At which share of Zn replaced by Cd does the lattice parameter b of MgZnO2 (Pm) reach 3.284 Å, within 0.007 Å? I answer this with PBEsol calculations in Quantum ESPRESSO. For this exercise, runs are possible at 0, 33.3, 66.7 and 100 % only.

My first run, at 100 %, gives 3.379 Å. My first run already used a setting at one end of the range, and its value came out too high. That leaves only settings on one side, so I try 66.7 % next. It gives 3.327 Å.

I fit a straight line to the last two runs and read off about 39 %. The run at 33.3 %, the nearest available setting, gives 3.279 Å. The target is met at 33.3 % with 3.279 Å, and I stop after three runs.